This entry searches for the biaxial strain in the (0001) plane at which Ga2In3Sb4As (R3m) has a density of 5.508 g/cm³, within 0.006 g/cm³. All runs use r2SCAN in VASP. Runs are available only at -0.5, 0, +0.5 and +1 %.

Run 1 at 0 % gives 5.546 g/cm³. The value is too high, and stretching a crystal usually lowers its density. So +0.5 % comes next. It gives 5.505 g/cm³. This meets the target of 5.508 g/cm³. No further runs.